The biaxial strain in the (001) plane at which the mean nearest-neighbour distance of SrNb2PbO6 (P4/mmm) equals 2.2056 Å, to within 0.0010 Å, is found by calculations in Quantum ESPRESSO 7.5 with PBE. The calculations are restricted to the settings 0, +1, +2 and +3 %.

The search begins at +3 %, where the value is 2.2185 Å. With the value too high, the next setting is chosen on the side indicated by physics: stretching a crystal usually moves its atoms apart. This gives +2 %, with the result 2.2125 Å. Fitting a straight line to the last two runs gives roughly +0.9 %. The closest setting is +1 %, where the value is 2.2054 Å. This meets the target 2.2056 Å within the tolerance. The search ends, having taken three runs.